This search goes through 14 crystals of three elements looking for a mean nearest-neighbour distance of 2.880 Å within 0.040 Å. The mean nearest-neighbour distance of each candidate comes from a separate MACE-MPA-0+D3(BJ) calculation in MACE.

The following table gives the mean atomic mass of each candidate, known before the search starts.

```
candidate         mean atomic mass (u)
Na2BrCl (R-3m)                   40.33
ZrTiSe4 (P2_1/m)                 75.83
Al5Ga2As7 (C2)                   57.06
NaLi3C4 (Pmm2)                   11.48
GaIn5As6 (Pm)                    91.11
LiNbS3 (R3c)                     39.21
Cs3InBr6 (Fm-3m)                 99.30
GaIn4As5 (R3m)                   90.36
BiIO (P4/nmm)                   117.29
CdPbO2 (P4mm)                    87.90
BiSb5Te6 (P3m1)                 131.95
Rb2SnBr6 (Fm-3m)                 85.45
MgHf2O5 (Cmcm)                   57.66
Sc3AlN4 (Cmmm)                   27.23
```

For crystals of three elements, earlier calculations suggest that mean atomic mass and mean nearest-neighbour distance tend to rise together. The choice of the next candidate follows this trend.

To begin, we calculate Al5Ga2As7 and obtain 2.453 Å. That is too low, so we move to a crystal with a higher mean atomic mass: Cs3InBr6, at 99.30 u. It gives 3.071 Å. Going by a straight line through the last two points, the target should sit at a mean atomic mass of about 86.25 u. The best match still available is Rb2SnBr6, with 85.45 u. Its result is 2.890 Å. Since the value is within the tolerance, this is the crystal the search was meant to find.